**NaBr (rock salt): the pressure required for a prescribed mean nearest-neighbour distance**

The aim was to find the pressure that brings the mean nearest-neighbour distance of NaBr (rock salt) to 2.9548 Å, within a tolerance of 0.0040 Å, on the basis of PET-OMAD-S calculations carried out in UPET. Runs can be carried out only at 0, 0.5, 1, 1.5 and 2 GPa, with no intermediate settings.

The search starts at 0 GPa with a result of 2.9668 Å. It is known that pressure usually brings the atoms closer together. As the value reached so far is too high, the search moves to the side this points to, where 1 GPa gives 2.9246 Å. From a straight line through the last two points, the target should lie at roughly 0.28 GPa. The run at 0.5 GPa, the nearest setting available, yields 2.9446 Å. Although the target of 2.9548 Å falls between the results for 0 GPa and 0.5 GPa, which are neighbours among the available settings, neither lies within the tolerance. We therefore report 0.5 GPa as the closest setting, with 2.9446 Å. A straight line through the two results crosses the target at about 0.27 GPa.

Each of the runs mentioned above appears in the table below, which preserves the order of execution.

| pressure (GPa) | mean nearest-neighbour distance (Å) |
|---|---|
| 0 | 2.9668 |
| 1 | 2.9246 |
| 0.5 | 2.9446 |